Search over share of Co replaced by Rh for a chosen Poisson's ratio of Al2CoRu (P4/mmm)

At which share of Co replaced by Rh does the Poisson's ratio of Al2CoRu (P4/mmm) come to 0.2499, within 0.0007? The search answers this with r2SCAN calculations in the unnamed plane-wave code. Calculations are available only at 0, 33.3, 66.7 and 100 %.

The first run is at 66.7 %. It gives 0.2548. The target is lower than this. To learn which way to go, a second run is made at 100 %. It yields 0.2584. The straight line through the last two points gives 21 %. The nearest possible setting is 33.3 %. There the value is 0.2501. With 0.2501, the run at 33.3 % is within the tolerance. The search ends here.